Which of the crystals that contain sodium has the wanted elastic constant C44

The aim is an elastic constant C44 of 19 GPa, within 3 GPa, among 13 crystals that contain sodium. Each candidate gets its own SevenNet-0+D3(BJ) calculation in SevenNet. The table below collects the formation energy of each candidate, known from previous calculations.

```
candidate           formation energy (eV/atom)
NaScTi2O6 (Fm-3m)                        -2.80
K3NaS2O8 (P-3m1)                         -2.02
KNa4LiSb2 (R-3m)                         -0.43
Na2TaNbO6 (R3)                           -2.61
NaSn2BiO6 (P4/mmm)                       -1.57
NaTaO2 (P6_3/mmc)                        -2.32
NaBiAsBr (R3m)                           -0.77
NaLiTa2O6 (R3)                           -2.75
NaSbS3 (R3c)                             -0.43
K3NaSe2O8 (P-3m1)                        -1.51
CsNaF2 (R-3m)                            -2.64
K3NaTe2O8 (P-3m1)                        -1.50
NaTi2BiO6 (Fm-3m)                        -2.45
```

Within crystals that contain sodium, earlier results mostly pair a higher formation energy with a lower elastic constant C44. The selection follows this.

1. Starting with NaSbS3, the result is 2 GPa.
2. With the value too low, NaBiAsBr comes next for its lower formation energy of -0.77 eV/atom, and it gives 10 GPa.
3. Too low. Next is K3NaTe2O8, which has a lower formation energy (-1.50 eV/atom), giving 7 GPa.
4. This goes the wrong way, with K3NaTe2O8 further from the target than the previous candidate. More than formation energy matters here, and the search carries on. With the value too low, K3NaS2O8 comes next for its lower formation energy of -2.02 eV/atom, and it gives 18 GPa.

Close enough to 19 GPa. This crystal is the one, found after four runs.